**Reaching a set lattice parameter c in BaGe2 (I4_1/amd) by varying the share of Ge replaced by Si**

I looked for the share of Ge replaced by Si at which the lattice parameter c of BaGe2 (I4_1/amd) hits 14.057 Å (tolerance 0.030 Å), using PBEsol in GPAW. Runs are only available at 0, 25, 50, 75 and 100 %.

Starting at 0 %: 14.641 Å. The value from the first run, at the edge of the available settings, is too high. That leaves one direction only, and 50 % gives 14.342 Å. The last two runs, joined by a straight line, put the target near 98 %. The closest available, 100 %, gives 14.069 Å. That is close enough, so the search stops after three runs.

For reference, here are all the runs in the order they were made.

```
share replaced (%)   c (Å)
0                   14.641
50                  14.342
100                 14.069
```